The task: find the pressure at which the band gap of SrPbBr4 (P4/nmm) comes to 2.77 eV, within 0.04 eV. The runs use r2SCAN+D3(BJ) in VASP 6.6.1. For this search, the available settings are 0, 2, 4 and 8 GPa. Values in between cannot be calculated.

At 0 GPa, the first run gives 3.00 eV.

At the end of the range, the first run gave a value that is too high. That leaves settings on one side only. Next is 4 GPa, which gives 2.57 eV.

Next comes a linear estimate. The last two runs point to about 2.1 GPa. At 2 GPa, the closest setting, the result is 2.75 eV.

It meets the tolerance. In total the search took three runs.

The next table collects the runs described above. Their order is the order in which they were made.

| pressure (GPa) | band gap (eV) |
|---|---|
| 0 | 3.00 |
| 4 | 2.57 |
| 2 | 2.75 |